The aim is to identify, among 13 single layers, a crystal with an ionisation energy within 0.050 eV of 5.291 eV. The ionisation energy is obtained with optB88-vdW in SIESTA for a single candidate at a time. All structures used here were first relaxed with PBE+D3(BJ).

For each of the candidates, the band gap is already known from previous calculations and is shown below.

| candidate | band gap (eV) |
|---|---|
| LaYI2O2 | 3.587 |
| HfSn3Se8 | 0.271 |
| WMo2S6 | 1.717 |
| Hg2GeO4 | 2.609 |
| HfS3 | 1.066 |
| In2SeS | 1.760 |
| Zr3HfS8 | 1.055 |
| BiSbTe3 | 0.943 |
| Sc2Te2Se | 0.225 |
| SnP2S6 | 1.235 |
| MoSeS | 1.605 |
| BiSbTeSe2 | 0.982 |
| GaS | 2.646 |

Among single layers, a larger band gap has generally gone together with a higher ionisation energy in earlier results, and the search makes use of this.

The search begins with SnP2S6. Its ionisation energy is calculated to be 6.152 eV.

The value lies above the target. The search therefore turns to Sc2Te2Se, whose band gap of 0.225 eV is smaller, and obtains 5.276 eV.

This value agrees with the target of 5.291 eV within the tolerance, so this crystal is the one sought.